**Setting the density of AlGa2N3 (P3m1) by adjusting the pressure**

At which pressure does the density of AlGa2N3 (P3m1) reach 5.60 g/cm³, within 0.02 g/cm³? Calculations with CHGNet 0.3.0+D3(BJ) in the chgnet package answer this. Keep in mind that the crystal can be computed at 0, 4, 8, 12 and 16 GPa only.

Starting at 0 GPa, we obtain 5.20 g/cm³.
It is known that pressure raises the density. Since the value so far is too low, this points the search toward 8 GPa, and that setting gives 5.41 g/cm³.
The linear estimate from the last two runs is about 15.2 GPa. The closest setting we can use is 16 GPa, and there the result is 5.59 g/cm³.
The search is therefore complete after three runs, with the result within the tolerance.

The runs described so far are summarised in the following table, in the order they were made.

```
pressure (GPa),density (g/cm³)
0,5.20
8,5.41
16,5.59
```